**The electron affinity of sheets that contain selenium compared with a target value**

Among 11 sheets that contain selenium, a crystal with an electron affinity of 3.77 eV, within 0.06 eV, is sought. Calculations with r2SCAN in VASP are carried out for one candidate after another. For each candidate, the band gap had already been calculated. These values are collected in the table below.

| candidate | band gap (eV) |
|---|---|
| Pt3Se4S2 | 1.6 |
| ZrHf3Te2Se4S2 | 0.4 |
| Al6Se5S | 2.3 |
| ZrSn2Se6 | 0.6 |
| Sn3Te2Se4 | 0.2 |
| TiPt2TeSe4S | 0.2 |
| Al2GaIn3Te2Se4 | 1.9 |
| WMo2Se6 | 1.5 |
| W2MoSe2S4 | 1.7 |
| Ga3TeSe2 | 2.0 |
| SnAsSe | 2.0 |

In the earlier results for sheets that contain selenium, the electron affinity was mostly smaller for crystals whose band gap is larger. This trend guided the order in which candidates were examined.

ZrSn2Se6 is calculated first. An electron affinity of 5.61 eV is obtained. Since the value is too high, a candidate with a larger band gap is chosen. Al6Se5S (2.3 eV) gives 3.79 eV. The target of 3.77 eV is matched within the tolerance by this crystal, and the search was closed after two runs.